For NbVRu2N4 (Cm), the question was which biaxial strain in the (001) plane would bring the mean nearest-neighbour distance to 2.0440 Å, within 0.0005 Å. Runs with PET-OMAD-S in UPET 0.3.1 were made to settle it. The available settings were -1.2, 0, +1.2 and +2.4 %, and no calculations were made between or beyond them.

The search started with a run at 0 %, which gave 2.0414 Å. As the first value was too low and its trend unknown, a second run was made at +2.4 %, which gave 2.0346 Å. Treating the last two results as lying on a straight line gave an estimate of about −0.9 %, so the next run was made at −1.2 %, yielding 2.0438 Å. The result was close enough to 2.0440 Å, within the tolerance, and the search stopped here.